# A screen of crystals that contain zirconium for a chosen mean nearest-neighbour distance

We sought, among 11 crystals that contain zirconium, one with a mean nearest-neighbour distance of 2.11 Å, within 0.02 Å. The mean nearest-neighbour distance was calculated for one candidate at a time, using PBEsol in the unnamed plane-wave code.

Already known for all candidates, the mean atomic mass is shown below.

| candidate | structure | mean atomic mass (u) |
|---|---|---|
| ZrMoSiC | R3m | 57 |
| ZrW | Cmmm | 138 |
| Zr3HfSi4C8 | Cm | 41 |
| BaZr2SnO6 | Pmm2 | 53 |
| ZrHfTiAlN | Pmma | 72 |
| ZrSnO3 | R3m | 52 |
| ZrGeO4 | P4/mmm | 38 |
| ZrSiO4 | F-43m | 31 |
| Zr3HfSi2C2 | Pm | 67 |
| Zr4CN3 | Cmmm | 52 |
| ZrHf3O8 | P2/m | 63 |

Earlier results for crystals that contain zirconium show that those with a higher mean atomic mass mostly have a larger mean nearest-neighbour distance, and this trend guided the choice of candidates.

We began with ZrSiO4, whose mean nearest-neighbour distance comes out as 1.68 Å. Next, ZrHfTiAlN was chosen for its higher mean atomic mass of 72 u, since the previous value was too low. It yields 2.30 Å. Assuming a linear relation between the last two points, the target corresponds to a mean atomic mass of roughly 59 u. Among the candidates left, ZrMoSiC is closest at 57 u, and it yields 2.28 Å. Next, ZrGeO4 was chosen for its lower mean atomic mass of 38 u, since the previous value was too high. It yields 2.12 Å. With this result within the tolerance, the crystal meets the target of 2.11 Å, and no further candidates were examined.